Which pressure gives KScSn2O6 (Amm2) a density of 5.64 g/cm³, to a tolerance of 0.03 g/cm³? Runs with LDA in VASP 6.6.1 settle the question. The settings open to calculation are restricted to 0, 4, 8 and 16 GPa.

The initial run is made at 0 GPa and gives 5.36 g/cm³. The value so far is too low. Since pressure raises the density, the next setting is 4 GPa, which gives 5.50 g/cm³.

From the last two runs, a linear estimate puts the target at about 8.0 GPa. At 8 GPa, the nearest setting to this, the result is 5.63 g/cm³. The result meets the target within the tolerance, and the search stops here, after three runs.